Problem: which of the 15 crystals of space group R3 that contain oxygen has a density of 6.479 g/cm³, to within 0.100 g/cm³? The density is calculated with PET-MAD-S 1.6+D3(BJ) in UPET 0.3.1, one candidate at a time.

Known values of mean atomic mass for the candidates:

```
candidate      mean atomic mass (u)
NaV2HO6                        22.2
Al2CdGeO6                      33.5
Ga3InO6                        42.0
LiSn2BiO6                      54.9
NaLiZrMoO6                     31.3
Li2VBiO6                       37.0
Al3Ga3WO12                     35.0
NaLiTaNbO6                     40.0
NaLiTiMoO6                     27.0
Li2BiSbO6                      44.1
V2CuHO6                        26.2
Ti3Cu2P6TeO24                  26.9
ScAl2BiO6                      40.4
InCuSi2O6                      33.1
NaLiHfMoO6                     40.0
```

Earlier results suggest that, for crystals of space group R3 that contain oxygen, a higher mean atomic mass usually comes with a higher density, so we choose accordingly. The first candidate is NaLiHfMoO6. Its density comes out at 5.837 g/cm³. The value is too low. Moving to a higher mean atomic mass, Li2BiSbO6 (44.1 u) gives 6.809 g/cm³. The linear estimate for the mean atomic mass is about 42.7 u. The nearest candidate left is Ga3InO6 (42.0 u), giving 6.790 g/cm³. Too high, so ScAl2BiO6 is tried next, with its lower mean atomic mass of 40.4 u. Result: 6.545 g/cm³. That is close enough to the target, so this crystal is the answer.